Screening crystals that contain scandium for a target effective hole mass

Which of 11 crystals that contain scandium has an effective hole mass of 1.074 mₑ, within 0.030 mₑ? The effective hole mass is calculated with PBEsol in VASP 6.6.1, one candidate at a time. Table: minimum direct gap of each candidate, from earlier calculations.

| candidate | structure | minimum direct gap (eV) |
|---|---|---|
| Sc2AlBiO6 | P-6m2 | 2.043 |
| ScAl4Ga3N8 | Pm | 3.023 |
| Rb2ScInF6 | Fm-3m | 3.626 |
| LaScAl2O6 | Imm2 | 3.699 |
| Sc2AlGaN4 | Cm | 1.440 |
| Cs2ScAgCl6 | P4/mmm | 2.308 |
| ScBO3 | R-3c | 4.231 |
| YSc2AlN4 | I-4m2 | 0.303 |
| Sc2AlInN4 | Pmmm | 0.777 |
| ScAlGaN3 | I4mm | 0.716 |
| YSc4In2N7 | R3m | 1.297 |

Earlier results for crystals that contain scandium show that those with a larger minimum direct gap mostly have a larger effective hole mass. This guides the choice of candidates.

First run: Sc2AlInN4, giving 0.366 mₑ. Since that is too low, Rb2ScInF6, with a larger minimum direct gap of 3.626 eV, is next. Result: 1.093 mₑ. That is the crystal sought. Search complete after two runs.